The aim was to identify the strain along [11-20] under uniaxial stress at which ScZnGaO4 (R3m) has a volume per atom of 11.575 Å³, within 0.010 Å³. To this end, PET-OMat-S calculations were carried out with UPET. Runs can be performed only at the settings -4.5, -3, -1.5 and 0 %, and no intermediate values are accessible.

The first calculation, performed at 0 %, yielded 11.702 Å³. The value obtained so far was too high. Since stretching a crystal usually gives it more volume, the search moved to -1.5 %, which gave 11.640 Å³.

Linear estimation from the last two runs gives approximately -3.1 %. The calculation was therefore performed at -3 %, the nearest setting available, and gave 11.573 Å³. The condition is fulfilled at -3 %, where 11.573 Å³ was found. In total, three runs were required.